Among 12 films with (110) faces that contain sulfur, we seek one whose electron affinity equals 3.12 eV within 0.09 eV. The electron affinity is computed with HSE06@PBE in GPAW, for a single candidate per run. The calculations used structures that had first been relaxed with r2SCAN.

The table below lists the band gap of each candidate, known from earlier calculations.

| candidate | crystal structure | film | band gap (eV) |
|---|---|---|---|
| SrS(110) | rock salt | 16.9 Å | 3.167 |
| ZnS(110) | zinc blende | 3.9 Å | 4.014 |
| CdHgS2(110) | Pmn2_1 | 14.6 Å | 1.695 |
| BeS(110) | zinc blende | 10.3 Å | 3.947 |
| ZrSeS(110) | Imma | 8.0 Å | 1.500 |
| Zn3SO2(110) | Cmc2_1 | 5.1 Å | 3.395 |
| CdS(110) | zinc blende | 12.4 Å | 2.347 |
| Zn2CdS3(110) | Cmc2_1 | 17.5 Å | 3.053 |
| AgGaS2(110) | I-42d | 6.1 Å | 3.038 |
| Ba2MgSO6(110) | Fm-3m | 11.0 Å | 3.001 |
| Pb2SeS(110) | P4/mmm | 9.0 Å | 1.254 |
| NaLuSeS(110) | I4_1md | 11.9 Å | 3.196 |

The choice is guided by earlier results for films with (110) faces that contain sulfur. In those, crystals with a larger band gap mostly show a smaller electron affinity.

The first candidate is Zn2CdS3(110). Its electron affinity comes out as 3.71 eV. We are above the target and go to a larger band gap: the calculation for Zn3SO2(110), with a band gap of 3.395 eV, yields 3.98 eV. Against expectation, the value for Zn3SO2(110) moved away from the target. We keep in mind that the band gap is only a rough guide and carry on. Since we are above the target, we move to a larger band gap. ZnS(110), at 4.014 eV, gives 2.94 eV. Joining the two latest results by a straight line, we expect the target near a band gap of 3.907 eV. We take BeS(110), whose band gap of 3.947 eV is nearest, and obtain 3.17 eV. This crystal is therefore the one we were looking for, and the search ends after four runs.